Among 10 crystals that contain platinum, the crystal with a transverse speed of sound of 2.6 km/s, within 0.1 km/s, was searched for by calculating candidates individually with SevenNet-l3i5 in SevenNet.

Values of volume per atom for each candidate, taken from earlier calculations, are listed below.

| candidate | volume per atom (Å³) |
|---|---|
| CoNiPt4 (P4/mmm) | 13.8 |
| MnFeNi3Pt3 (P4mm) | 13.2 |
| LiPtSi (half-Heusler) | 15.7 |
| MnAl5Co2NiPt (Pm) | 12.6 |
| PdPtTe2 (P-3m1) | 22.3 |
| PtIrSi (half-Heusler) | 15.4 |
| InPt3 (Cu3Au type) | 16.7 |
| Mn3Ni7PdPt (Pmmm) | 12.2 |
| FeNi2Pt (Pmmm) | 12.4 |
| NiPt4W2Si5 (Pm) | 14.9 |

For crystals that contain platinum, previous calculations indicate that those with a larger volume per atom mostly have a lower transverse speed of sound, and the next candidate was chosen on this basis.

For the first candidate, MnFeNi3Pt3, the calculation gave 2.3 km/s. The result lies below the target. The next candidate, Mn3Ni7PdPt, has a smaller volume per atom (12.2 Å³) and gave 2.6 km/s. This crystal thus satisfies the target of 2.6 km/s and concludes the search.